# Target density of YZnIn (Imma): search over the strain along [010] under uniaxial stress

The aim is to find the strain along [010] under uniaxial stress at which the density of YZnIn (Imma) reaches 6.649 g/cm³ within 0.010 g/cm³. Each run uses PBE in VASP. Only the settings -3, -1.5, 0, +1.5 and +3 % are available for calculation.

At 0 %, the first run yields 6.630 g/cm³.

The search has so far given a value that is too low. We used the fact that stretching a crystal usually lowers its density to choose the next setting. That setting is −1.5 %. The result is 6.680 g/cm³. The settings −1.5 % and 0 % are neighbours among those available. The target of 6.649 g/cm³ lies between their results. Neither result is within the tolerance. The closer one comes from 0 %, with 6.630 g/cm³. A straight line between the two results reaches the target at about −0.6 %.